The question is which of 12 crystals that contain titanium has a phonon-limited resistivity at 300 K of 27.0 μΩ cm, to within 1.0 μΩ cm. To answer it, we calculate the phonon-limited resistivity at 300 K candidate by candidate, using PBEsol in the unnamed plane-wave code. Earlier calculations give us the Drude plasma energy of every candidate, listed here:

| candidate | structure | Drude plasma energy (eV) |
|---|---|---|
| HfTiGe2 | P4/mmm | 2.48 |
| TiN | rock salt | 7.92 |
| TiTaGe2 | R-3m | 4.21 |
| YTiGe | P4/nmm | 2.50 |
| TiTaN2 | P-6m2 | 4.49 |
| Ti3Mo2 | R-3m | 4.30 |
| TiCuMo | P4/nmm | 4.64 |
| TiMo | Cmmm | 7.20 |
| ZrTiGe | P4/nmm | 3.63 |
| TiW | Fd-3m | 7.21 |
| TiTa3Ru2 | P4/mmm | 3.72 |
| TiAlWMo | P4mm | 3.19 |

Here is a helpful pattern from earlier results: among crystals that contain titanium, the phonon-limited resistivity at 300 K mostly falls as the Drude plasma energy rises. So we let the Drude plasma energy guide our choice. Our first candidate, YTiGe, gives 59.6 μΩ cm. That is too high, so next we try a crystal with a higher Drude plasma energy: TiMo, whose Drude plasma energy is 7.20 eV. It gives 16.8 μΩ cm. The value is below the target. We move to a lower Drude plasma energy and pick TiCuMo, with 4.64 eV, which gives 12.5 μΩ cm. The result for TiCuMo moved away from the target, against the rule of thumb. So the Drude plasma energy does not decide everything here, and we carry on with the search. To bring the value up, we go to a crystal with a lower Drude plasma energy: TiAlWMo, at 3.19 eV. This gives 27.1 μΩ cm. We have found our crystal, so the search is finished.